Which crystal, of 15 crystals that contain mercury, reaches a maximum zone-centre phonon frequency without LO shift of 170.30 cm⁻¹, within 6.00 cm⁻¹? Candidates are calculated singly with PBEsol in the unnamed code. The table lists the volume per atom of each candidate, taken from earlier calculations.

```
candidate	structure	volume per atom (Å³)
Zn2Hg2SeS3	P3m1	23.0
Ta2HgMo	Heusler	17.4
Zn3HgSe2S2	P3m1	22.2
Hg5TeSe4	I-4m2	29.9
Eu2HgTe2Se	I4/mmm	30.2
Hg3Te2S	P3m1	31.3
Zn2CdHgS4	R3m	22.0
Cd2Hg2TeSe3	Pm	29.9
MgCdHg3Se5	Imm2	28.1
Mg3Hg3Te4Se2	P3m1	31.5
MgHg4Se5	I-4m2	28.3
Al3Hg	P-6m2	17.9
Zn2HgSe3	I2_12_12_1	21.8
Cs2HgGeCl6	Amm2	29.3
Li4MgHg2Ge	R3m	17.1
```

The choice is guided by earlier results for crystals that contain mercury: where the volume per atom is larger, the maximum zone-centre phonon frequency without LO shift is mostly lower.

Cd2Hg2TeSe3 comes first. Its maximum zone-centre phonon frequency without LO shift is 178.92 cm⁻¹. Above the target. Eu2HgTe2Se has a larger volume per atom, 30.2 Å³, and gives 169.85 cm⁻¹. This meets the target: Eu2HgTe2Se, with 169.85 cm⁻¹. Total: two runs.